Adjustment of the maximum zone-centre phonon frequency without LO shift of GaIn3Se2S2 (P3m1) by variation of biaxial strain in the (0001) plane

The aim is to find the biaxial strain in the (0001) plane at which the maximum zone-centre phonon frequency without LO shift of GaIn3Se2S2 (P3m1) reaches 303.1 cm⁻¹, within 0.9 cm⁻¹. This is determined by calculations with PBE+D3(BJ) in VASP. Calculations are available only at -3, -2, -1 and 0 %.

Starting at 0 % gave 284.9 cm⁻¹. A value that was too low was obtained with the first run, which used an extreme setting. Settings on one side only are left to be tried. -1 % was run next and yielded 291.3 cm⁻¹. A straight line through the last two runs reaches the target at about -2.8 %. The nearest available setting, -3 %, gave 303.6 cm⁻¹. This is within the tolerance of the target, and the search was ended after three runs.